# Pressure as a means to set the density of Ga4SbN3 (P3m1)

Using VASP with r2SCAN+rVV10, we search for the pressure that brings the density of Ga4SbN3 (P3m1) to 6.08 g/cm³ within 0.01 g/cm³. The accessible settings are restricted to 0, 0.5, 1 and 2 GPa.

Starting at 0 GPa gives 6.03 g/cm³. The result so far is too low. Given that pressure raises the density, 1 GPa is run next and yields 6.11 g/cm³. From a straight line through the last two points, the target lies near 0.62 GPa. The run at 0.5 GPa, closest to it, yields 6.07 g/cm³. This is within tolerance, and the search ends.